Among 10 films that contain aluminium, which one reaches a band gap of 1.43 eV within 0.20 eV? r2SCAN+D4 calculations in the unnamed plane-wave code test one candidate at a time. Each candidate's mean nearest-neighbour distance, as found in earlier calculations, appears in the table below.

```
candidate        crystal structure    film  mean nearest-neighbour distance (Å)
Al2Ga2SiO8(001)               C2/m   7.5 Å                               1.7845
AlP(10-10)                wurtzite  16.7 Å                               2.3331
AlGaIn2P4(010)                  Cm  10.1 Å                               2.3902
AlGaAsP(010)                    Cm  17.7 Å                               2.3687
InAlN2(11-20)                 R-3m   6.2 Å                               1.9571
Sr3Al2O6(101)               I4/mmm  11.0 Å                               2.0185
Al3Cu2(11-20)                P-3m1   8.2 Å                               2.4632
LaAlO3(11-20)                 R-3c   5.4 Å                               1.9389
Li3Al2GaO6(010)               C2/m   8.5 Å                               1.8791
Ga3AlN4(010)                  C2/m   4.5 Å                               2.0200
```

Earlier results for films that contain aluminium show that those with a larger mean nearest-neighbour distance mostly have a smaller band gap. This guides the choice among the candidates. The first candidate is AlP(10-10), with a band gap of 2.15 eV. The value is too high. With a larger mean nearest-neighbour distance of 2.4632 Å, Al3Cu2(11-20) is next and gives 0.00 eV. A straight line through the two latest results gives about 2.3767 Å for the mean nearest-neighbour distance. The nearest candidate left, AlGaAsP(010) at 2.3687 Å, gives 1.32 eV. The result lies within the tolerance, so this crystal is the one sought. The search took three runs.